Which thickness of a film with (110) faces brings the ionisation energy of MgVO3 (Cmcm) to 3.899 eV, give or take 0.008 eV? Runs with PBEsol in the unnamed plane-wave code settle it. The available runs cover 4.7, 9.3, 14 and 18.6 Å and nothing in between.

At 4.7 Å, the first calculation yields 4.647 eV. The search began at one boundary of the settings, where the value proved too high. Moving to the only side left, it tries 9.3 Å and finds 3.897 eV. The value meets the target of 3.899 eV within the tolerance. The search is complete after two runs.